The search concerns 8 crystals that contain mercury, and the goal is a Fermi velocity of 4.691 ×10⁵ m/s, within 0.200 ×10⁵ m/s. With PBEsol in Quantum ESPRESSO 7.5, the candidates are calculated one at a time. The structures used here are those obtained from a preceding relaxation with PBE.

The table below lists the mean atomic mass of each candidate, which is already known.

<table>
<tr><th>candidate</th><th>mean atomic mass (u)</th></tr>
<tr><td>CdHgO2 (P4/mmm)</td><td>86</td></tr>
<tr><td>HgPt (P4/mmm)</td><td>198</td></tr>
<tr><td>Hg2TeS (P4/mmm)</td><td>140</td></tr>
<tr><td>Hg2TeSe (R-3m)</td><td>152</td></tr>
<tr><td>HgPd (P4/mmm)</td><td>154</td></tr>
<tr><td>HgMoSbN (P3m1)</td><td>108</td></tr>
<tr><td>Hg2SeS (R-3m)</td><td>128</td></tr>
<tr><td>HgPbTeSe (R3m)</td><td>154</td></tr>
</table>

Within crystals that contain mercury, earlier results show the Fermi velocity mostly rising as the mean atomic mass does, so that a higher mean atomic mass points to a higher Fermi velocity. This guides the selection. Calculated first, HgPd has a Fermi velocity of 9.337 ×10⁵ m/s. This is too high, so a crystal with a lower mean atomic mass comes next: CdHgO2, with 86 u. It gives 3.558 ×10⁵ m/s. According to a straight line through the two most recent results, the target corresponds to a mean atomic mass of about 99 u. Of the crystals not yet calculated, HgMoSbN, with 108 u, lies nearest, and it gives 4.566 ×10⁵ m/s. This crystal is the one sought, and the search ends after three runs.